Using PET-OMAD-S in UPET 0.3.1, we search for the pressure at which AlNi (CsCl type) has an elastic constant C44 of 119.6 GPa, to within 1.0 GPa. Calculations are available only at 0, 2.5, 5 and 7.5 GPa.

The first run, at 0 GPa, gives 113.2 GPa.

Starting from an extreme setting, the first run fell short of the target. With one side of the range excluded, 5 GPa was chosen next and gave 126.1 GPa.

From the last two runs, a linear estimate puts the target at about 2.5 GPa. The closest available setting is 2.5 GPa, which gives 119.7 GPa.

With this, the search for 119.6 GPa is complete after three runs.